We want to know at which biaxial strain in the (10-10) plane the in-plane stress of Zn4CdS5 (R3m) reaches -3.16 GPa, within 0.30 GPa. We answer this with PBEsol calculations in VASP. Runs are available at -2.4, -1.2, +1.2 and +2.4 % and at no other settings.

Starting at +1.2 %, we get a result of 1.49 GPa.

The value obtained so far is too high. Since more stretching needs more tensile stress, the next run uses -2.4 %, which gives -3.10 GPa.

The result is close enough to the target of -3.16 GPa, and no further runs are needed.